## Matching the maximum zone-centre phonon frequency without LO shift to a target across crystals of space group P-3m1

Which of 10 crystals of space group P-3m1 has a maximum zone-centre phonon frequency without LO shift of 340 cm⁻¹, within 20 cm⁻¹? The maximum zone-centre phonon frequency without LO shift is calculated with PW91 in SIESTA 5.4.2, one candidate at a time. The candidates and their mean nearest-neighbour distances, as obtained in earlier calculations:

```
candidate  mean nearest-neighbour distance (Å)
Mg3P2                                   2.6171
RbAgCl2                                 2.9613
Y2InN3                                  2.4146
Mg3As2                                  2.7038
Si2Ge                                   2.3937
Mg2CdSb2                                2.9381
Mg3Bi2                                  3.0097
Sc2BN3                                  2.0897
Y2O3                                    2.2826
YSc2N3                                  2.3103
```

Guide for the choice: in earlier results for crystals of space group P-3m1, the maximum zone-centre phonon frequency without LO shift was mostly lower where the mean nearest-neighbour distance was larger. The calculation for Mg3As2, the first candidate, yields 291 cm⁻¹. Below the target. Next is Mg3P2, whose mean nearest-neighbour distance is smaller at 2.6171 Å, with a result of 334 cm⁻¹. Done: Mg3P2, with 334 cm⁻¹.